### Searching single layers for a specified ionisation energy

The aim is to identify, among 8 single layers, a crystal whose ionisation energy is 5.254 eV within 0.040 eV. Candidates are calculated sequentially with PBEsol+D3, using PySCF. Before these calculations, all structures were relaxed with PBE+D3(BJ). The table below lists the band gap of each candidate, taken from earlier calculations.

```
candidate  band gap (eV)
BiSb3Te6            0.75
Bi3SbTe6            0.85
BaSnF4              4.22
BiSbI6              2.28
Sb2S2IBr            1.74
InSe                1.60
In2SeS              1.82
CdCl2               3.90
```

For single layers, earlier results indicate that the ionisation energy is mostly higher where the band gap is larger. This trend is used to select the next candidate. The first calculation, for Sb2S2IBr, gives 5.703 eV. With the value too high, the next choice is Bi3SbTe6, whose band gap of 0.85 eV is smaller. The calculation gives 5.242 eV. This meets the target within the tolerance, and the crystal sought is thus identified.